At which pressure does the maximum atomic spin moment of HfV (WC type) reach 0.024 μB, within 0.050 μB? We answer this with AM05 calculations in VASP 6.6.1. The crystal structures had been relaxed with PBEsol before these calculations. You can only run the calculation at the following settings: 0, 5, 10 and 20 GPa.

Starting at 10 GPa, we obtain 0.776 μB.

The value lies above the target, and one run alone does not show the direction. So we also calculate at 0 GPa and get 0.947 μB.

The result moved away from the target, so we switch sides and calculate at 20 GPa. It gives 0.000 μB.

That meets the target of 0.024 μB within the tolerance, and the search ends.

By interpolation, the setting for exactly 0.024 μB is about 19.69 GPa.